This section looks for a crystal among 13 crystals of four elements whose effective electron mass is 0.221 mₑ, within 0.020 mₑ. Candidates are calculated one after another with PBE in CP2K 2026.2.

Listed below is the band gap of the candidates, as found in earlier calculations.

| candidate | structure | band gap (eV) |
|---|---|---|
| YAlInN3 | Imm2 | 1.193 |
| Li2NbCo3O8 | R-3m | 0.857 |
| Li4SiGeSe6 | Cm | 1.591 |
| Sr2HfPbO6 | I4/m | 2.197 |
| Cd2SeSO8 | C2/m | 1.784 |
| GeSnSb4S8 | Cm | 0.408 |
| KLaZnH6 | P3m1 | 1.430 |
| AlIn3As2P2 | Amm2 | 0.373 |
| KCrAs2O7 | C2 | 1.613 |
| Si3GePb4C8 | I-4m2 | 1.173 |
| LuYSc2O6 | P4/mmm | 2.472 |
| Mg2Zn5CdSe8 | R3m | 0.926 |
| NbAu3Se2S2 | Cmm2 | 0.435 |

Guided by earlier results for crystals of four elements, the search assumes that a larger band gap mostly means a larger effective electron mass.

For LuYSc2O6, the first candidate, the result is 0.539 mₑ. Too high. The search turns to KCrAs2O7, whose band gap of 1.613 eV is smaller, and finds 0.717 mₑ. The result for KCrAs2O7 moved away from the target, against the rule of thumb, so band gap is not all that counts. The search goes on. Since the value is above the target, a candidate with a smaller band gap is chosen: NbAu3Se2S2, at 0.435 eV. Its result is 0.218 mₑ. This crystal is the one that was looked for, found after three runs.